### Tuning the band gap of HfSnSe4 (C2/m) by biaxial strain in the (100) plane

Question: at which biaxial strain in the (100) plane does the band gap of HfSnSe4 (C2/m) reach 0.38 eV, within 0.01 eV? Calculations with r2SCAN+rVV10 in VASP answer it. A relaxation with PBE+D3(BJ) preceded these calculations. The calculations can be done at 0, +1.2, +2.4 and +3.6 % and at no other setting.

At +1.2 %, the first run gives 0.48 eV. A second run is needed to find the direction, since the value is too high. At 0 % it gives 0.58 eV. A straight line through the last two runs reaches the target at about +2.4 %. The nearest available setting is +2.4 %. It gives 0.38 eV. The result is close enough to the target 0.38 eV. No further run is needed.

The table lists all runs described above, in the order they were made.

| strain (%) | band gap (eV) |
|---|---|
| 1.2 | 0.48 |
| 0 | 0.58 |
| 2.4 | 0.38 |